### Selection of films that contain tantalum by electron affinity

Which of 10 films that contain tantalum has an electron affinity of 3.570 eV, within 0.100 eV? The electron affinity is calculated for one candidate at a time with HSE06@PBE in GPAW 26.7.0. Before these calculations, each structure had been relaxed with r2SCAN.

The table lists the band gap of each candidate, taken from earlier calculations.

| candidate | crystal structure | film | band gap (eV) |
|---|---|---|---|
| MgTaNbO6(100) | P-42_1m | 4.7 Å | 5.1 |
| Ta2O5(010) | Cmmm | 13.0 Å | 2.8 |
| NaTaN2(11-20) | R-3m | 6.2 Å | 2.7 |
| TaNbO5(010) | P2_1/m | 3.8 Å | 4.7 |
| TaRhO4(110) | I4_1md | 7.1 Å | 2.1 |
| TaInO4(001) | P2/c | 10.3 Å | 4.5 |
| TaAlO4(100) | C2/m | 11.6 Å | 5.9 |
| LaTaSiGeO8(100) | I-4m2 | 3.5 Å | 3.9 |
| LaTaO4(010) | P2/c | 11.3 Å | 6.0 |
| TaTlS3(010) | Pnma | 5.2 Å | 2.3 |

For films that contain tantalum, the electron affinity mostly falls as the band gap rises. Earlier results show this. The choice of the next candidate follows it. TaNbO5(010) is calculated first. It gives 3.245 eV. Below the target. The search turns to LaTaSiGeO8(100), whose band gap is 3.9 eV, a smaller value. Its result is 3.953 eV. A straight line through the last two results puts the target at a band gap of about 4.3 eV. Of the candidates left, TaInO4(001) comes nearest, with 4.5 eV. It gives 3.520 eV. This crystal is the match. The search took three runs.